Task: find the strain along [100] under uniaxial stress that brings the uniaxial stress of Al2Ga2B3As7 (I-4m2) to 1.5 GPa. The result may deviate by 0.4 GPa. We compute with PBEsol in VASP 6.6.1. The available settings are -2.4, -1.2, +1.2 and +2.4 %. No others can be used.

The first run is at +2.4 %. It gives 3.4 GPa. The value so far is too high. We know that more stretching needs more tensile stress. The next setting is therefore -1.2 %. It gives -1.9 GPa. A straight line through the last two runs reaches the target at about +1.1 %. The nearest available setting is +1.2 %. It gives 1.8 GPa. This is within the tolerance. The search ends.